**Selecting among crystals of space group P-4m2 that contain selenium by lattice parameter a**

The aim is to identify one of 14 crystals of space group P-4m2 that contain selenium with a lattice parameter a of 4.46 Å, accurate to 0.02 Å, and PET-OMAD-S calculations in UPET 0.3.1 are carried out candidate by candidate.

For all candidates the mean atomic mass is available in advance, as the following table shows.

| candidate | mean atomic mass (u) |
|---|---|
| Zn6Te4SeS | 84.5 |
| ZrSnSe4 | 87.6 |
| Be2SeS | 32.3 |
| MgHgSe2 | 95.7 |
| In3AgAs2Se2 | 95.0 |
| In3AuAs2Se2 | 106.2 |
| In3CuAs2Se2 | 89.5 |
| MgZnSe2 | 61.9 |
| Zn2TeSe | 84.3 |
| LiIn3As2Se2 | 82.4 |
| Zn4Se3S | 66.3 |
| In3AgSb2Se2 | 106.7 |
| Zn6Te3SeS2 | 76.5 |
| Hg2TeSe | 151.9 |

Earlier results for crystals of space group P-4m2 that contain selenium point to a common trend: where the mean atomic mass is higher, the lattice parameter a is mostly larger as well. This relation guided the choice of candidates. Calculated first, In3AuAs2Se2 has a lattice parameter a of 4.30 Å. Too low a result leads next to In3AgSb2Se2, whose mean atomic mass of 106.7 u is higher, and the calculation gives 4.47 Å. The crystal thus satisfies the requirement, and the search concluded after two runs.